The task is to find the biaxial strain in the (001) plane at which the mean nearest-neighbour distance of ZrO2 (P2_1/c) reaches 2.1272 Å, within 0.0030 Å. Each run is a rigid-ion Morse calculation in LAMMPS. The workflow accepts -1.5, 0, +1.5 and +3 % as settings and no others.

The first run, at 0 %, gives 2.1099 Å. It is known that stretching a crystal usually moves its atoms apart. As the value so far is too low, +3 % is the appropriate next setting. It yields 2.1439 Å. The linear estimate from the last two runs is about +1.5 %. The run at +1.5 %, the closest available setting, gives 2.1280 Å. With this result inside the tolerance, the workflow finishes after three runs.